Among 9 crystals that contain scandium, the one with a minimum direct gap of 1.54 eV, within 0.10 eV, is sought. The minimum direct gap is calculated for one candidate at a time with AM05 in ABINIT. All calculations were performed on structures previously relaxed with PBEsol. The following table gives the known mean atomic mass of each candidate.

```json
[
  {"candidate": "ScGaCu2O4 (P-3m1)", "mean atomic mass (u)": 38.2},
  {"candidate": "La2YScBe4O10 (P1)", "mean atomic mass (u)": 33.8},
  {"candidate": "KScTi2O6 (P4/mmm)", "mean atomic mass (u)": 27.6},
  {"candidate": "Sc4AlInN6 (Cm)", "mean atomic mass (u)": 33.8},
  {"candidate": "ScAlMgO4 (R3m)", "mean atomic mass (u)": 22.9},
  {"candidate": "YScSi2O7 (C2)", "mean atomic mass (u)": 27.5},
  {"candidate": "ScGaInN3 (P3m1)", "mean atomic mass (u)": 45.3},
  {"candidate": "YSc4InN6 (Cm)", "mean atomic mass (u)": 39.0},
  {"candidate": "Sc2GaN3 (I4/mmm)", "mean atomic mass (u)": 33.6}
]
```

In earlier results for crystals that contain scandium, the mean atomic mass and the minimum direct gap mostly change in opposite directions. This relation, limited to crystals that contain scandium, served as a guide in the search.

The calculation for YScSi2O7, chosen as the first candidate, gives 5.00 eV.

Since the value is too high, the search moves to a higher mean atomic mass. For YSc4InN6, with 39.0 u, 1.10 eV is obtained.

Based on a straight line through the last two values, the target lies at a mean atomic mass of approximately 37.7 u. The closest candidate not yet calculated is ScGaCu2O4, at 38.2 u, and its result is 1.50 eV.

This crystal is thus the one sought, and no further candidates were calculated. In total, three runs were made.